# Screening crystals with the cubic perovskite structure by transverse speed of sound

Among 12 crystals with the cubic perovskite structure, which one reaches a transverse speed of sound of 1.5 km/s, within 0.1 km/s? Calculations with SevenNet-0 in SevenNet go through them one at a time.

Earlier calculations already give the mean nearest-neighbour distance of each candidate:

```
candidate,mean nearest-neighbour distance (Å)
KPdF3,2.3351
YCuO3,2.0485
HfSnO3,2.2436
CsCdCl3,2.8919
SrHfO3,2.2421
BaZrO3,2.3036
LuCuO3,2.0271
BaTaO3,2.2407
CsSrH3,2.6587
CsCdBr3,3.0410
ScInO3,2.2086
KMnF3,2.3084
```

For crystals with the cubic perovskite structure, earlier data suggest the mean nearest-neighbour distance and the transverse speed of sound mostly move in opposite directions: a larger mean nearest-neighbour distance usually means a lower transverse speed of sound. This steers the search. The search opens with BaZrO3, and the result is 3.8 km/s. That is too high, so a crystal with a larger mean nearest-neighbour distance is next: CsCdBr3, whose mean nearest-neighbour distance is 3.0410 Å. It gives 1.5 km/s. That is a match, which ends the search after two runs.